We want the mean nearest-neighbour distance of HgSnTeSe (Ima2) to come to 2.8307 Å, give or take 0.0020 Å, and we look for the pressure that does this. Each run is a PBE calculation in VASP. Only 0, 1.5, 3 and 6 GPa can be chosen as settings for a run.

We begin with 0 GPa, which gives 2.8667 Å. The value so far is too high. Since pressure usually brings the atoms closer together, the next run uses 1.5 GPa, which gives 2.8517 Å. From the last two runs, a straight line suggests 3.6 GPa. We take the nearest available setting, 3 GPa, and obtain 2.8426 Å. Fitting a straight line through the last two results gives about 5.0 GPa. The next run is at 6 GPa, as close as we can get, and it gives 2.8296 Å. This matches the target of 2.8307 Å within the tolerance, so the search stops after four runs.